We look for a crystal among 11 crystals with the rock-salt structure with a refractive index of 2.16, to within 0.03. Each candidate is calculated separately, using PBE+D3 in Quantum ESPRESSO. We start from the band gap of the candidates, taken from earlier calculations and collected in the table below.

```
candidate  band gap (eV)
NaCl                5.07
LiI                 4.36
MgS                 2.80
CaTe                1.44
LiCl                6.48
CaS                 2.33
SrS                 2.48
LiBr                5.09
LiF                 9.35
KH                  3.44
SrSe                2.19
```

To choose the next candidate, the workflow relies on earlier results for crystals with the rock-salt structure: in these, a larger band gap mostly comes with a lower refractive index. First up is LiI, with a result of 2.06. The result is below the target. We move to a crystal with a smaller band gap, KH at 3.44 eV, and obtain 1.65. With KH, the value moved away from the target instead of toward it. The band gap alone does not decide the outcome, and we continue. Since the value is too low, we pick CaTe, whose band gap is smaller at 1.44 eV. The calculation gives 2.60. Drawing a straight line through the last two results, we expect the target near a band gap of 2.37 eV. The closest remaining candidate is CaS at 2.33 eV, which gives 2.24. From a straight line through the last two points, the target should lie near a band gap of 2.53 eV. Among the remaining candidates, SrS (2.48 eV) is closest, and it yields 2.16. That settles it after five runs: this crystal is the one we were looking for.